Among 11 crystals of four elements, one with a minimum direct gap of 2.1 eV is sought, within 0.1 eV. The minimum direct gap comes from r2SCAN runs in VASP, one candidate after the other. Below is the formation energy for each candidate, as found in earlier calculations.

| candidate | structure | formation energy (eV/atom) |
|---|---|---|
| Al2Ga3Sb4As | Imm2 | -0.2704 |
| K2NbVO6 | Fm-3m | -2.5846 |
| Li4TiCO6 | C2 | -2.3789 |
| CdMoSiO6 | P312 | -2.1739 |
| Mg2Zn2Se3S | Pm | -1.1900 |
| ZnCu2SiS4 | I-4 | -0.6916 |
| Zr3TiS2O6 | Pm | -3.0656 |
| AlInB2N4 | P3m1 | -0.5069 |
| Ca3HfTiO7 | I4mm | -3.4460 |
| CaLaAlO4 | I4mm | -3.5349 |
| KLaHf2O6 | P4/mmm | -3.6487 |

In earlier results for crystals of four elements, formation energy and minimum direct gap mostly move in opposite directions. A candidate with a higher formation energy is therefore expected to have a smaller minimum direct gap.

Starting with CaLaAlO4 gives 3.9 eV. Since the value is too high, CdMoSiO6 is tried next for its higher formation energy of -2.1739 eV/atom. It gives 2.5 eV. Above the target. Mg2Zn2Se3S has a higher formation energy, -1.1900 eV/atom, and gives 2.4 eV. That is too high, so the next candidate has a higher formation energy: ZnCu2SiS4, at -0.6916 eV/atom. It gives 2.1 eV. The result lies within the tolerance, so this is the crystal being sought.